One at a time, candidates from 13 crystals of space group P-42_1m are calculated with PBEsol in VASP 6.6.1, until one shows a formation energy of -3.06 eV/atom within 0.10 eV/atom.

The candidates and their volume per atom, as found in earlier calculations, are as follows.

\begin{tabular}{lr}
\hline
candidate & volume per atom (Å³) \\
\hline
VCrWO6 & 10.3 \\
TiWO4 & 10.8 \\
HfSnO4 & 12.3 \\
VInO4 & 11.3 \\
MgSb2O6 & 11.7 \\
Zn2Cd2TeSeS2 & 24.8 \\
HfGeO4 & 10.9 \\
Ag4GeSe2S2 & 21.0 \\
TaWO4 & 11.4 \\
Li2MnF6 & 11.2 \\
HfSiO4 & 10.0 \\
BeTe3 & 29.1 \\
Ag4SnSe2S2 & 22.4 \\
\hline
\end{tabular}

For crystals of space group P-42_1m, earlier results suggest that the formation energy is mostly higher where the volume per atom is larger. The choice of candidates follows this trend. The first candidate is Li2MnF6, with a formation energy of -2.43 eV/atom. The result is above the target. The next candidate, HfSiO4, has a smaller volume per atom of 10.0 Å³ and gives -3.08 eV/atom. Since the value is within the tolerance, this crystal is the answer, and no further crystals need to be checked.